Calculations with GFN1-xTB, carried out in tblite, are used to find the share of Ge replaced by C at which Si4Ge3Sn (P3m1) has a lattice parameter b of 3.34 Å, to within 0.03 Å. At settings other than 0, 33.3, 66.7, 83.3 and 100 %, no runs could be done.

The search begins at 33.3 %, where the result is 3.85 Å.
The result exceeds the target, and one run alone does not show which way the setting should change. A second run at 83.3 % gives 3.49 Å.
Since the result moved toward the target without reaching it, the next run is made further on, at 100 %. It yields 3.35 Å.
With this value the tolerance is met, and the search is complete.